This search looks for the biaxial strain in the (0001) plane that gives TiSiC2 (R3m) a mean nearest-neighbour distance of 1.921 Å, within 0.002 Å. All runs use r2SCAN in the unnamed plane-wave code. Only a fixed set of settings is available for runs, namely -2, -1, 0, +1 and +2 %.

We start at −2 % and get 1.916 Å. Given that stretching a crystal usually moves its atoms apart, and with the last value too low, the search moves on to −1 %. That run gives 1.924 Å. Between the neighbouring settings −2 % and −1 %, the result passes 1.921 Å, but neither run is close enough to count. The best we have is −1 %, with 1.924 Å. If the result changed linearly between the two, the target would be reached at about −1.4 %.